Search over pressure for a set lattice parameter c of ThAu2 (P6/mmm)

Goal for ThAu2 (P6/mmm): find the pressure that gives a lattice parameter c of 3.39 Å, to within 0.01 Å. Runs are done in the unnamed plane-wave code at the r2SCAN level. Runs can be done only at 0, 1.5, 3, 4.5 and 6 GPa.

At 0 GPa the result is 3.45 Å. So far the value is too high. Known from physics: pressure usually shortens the lattice parameters. Next run uses 1.5 GPa and gives 3.42 Å. The last two runs, joined by a straight line, put the target near 3.0 GPa. Next is 3 GPa, the nearest available, with 3.39 Å. That is within the tolerance of the target, so the search stops here.

In the order they were carried out, the runs were as follows.

| pressure (GPa) | c (Å) |
|---|---|
| 0 | 3.45 |
| 1.5 | 3.42 |
| 3 | 3.39 |